A minimum direct gap of 1.05 eV, within 0.10 eV, is the target. The 10 candidates are crystals that contain nitrogen, and each is calculated individually with revPBE in FLEUR MaX-R8.1. The crystal structures had been relaxed with PBE before these calculations.

The table below gives the known mean atomic mass for every candidate.

```
candidate  structure  mean atomic mass (u)
Sc5InN6         C2/m                 35.30
Sc5GaN6         C2/m                 31.55
AlB3N4           R3m                 14.43
Sc2InN3       I4/mmm                 41.13
AlGaBN3         P3m1                 24.92
InB3N4         P-43m                 25.41
ScAlN2      I4_1/amd                 24.99
Sc5AlN6         C2/m                 27.98
Al2GaN3           Cm                 27.62
BaZnNF        P4/nmm                 58.93
```

Earlier results for crystals that contain nitrogen point to a relation between mean atomic mass and minimum direct gap. A higher mean atomic mass mostly comes with a smaller minimum direct gap. The search is guided by this relation.

The first calculation is for InB3N4. It yields a minimum direct gap of 3.43 eV.

The result is above the target. The next candidate, Sc2InN3, has a higher mean atomic mass of 41.13 u and gives 0.63 eV.

A straight line through the last two results puts the target at a mean atomic mass of about 38.77 u. Of the crystals left, Sc5InN6 comes nearest (35.30 u) and gives 1.00 eV.

The target was 1.05 eV, and this result lies within the tolerance. This crystal is therefore the one that was sought.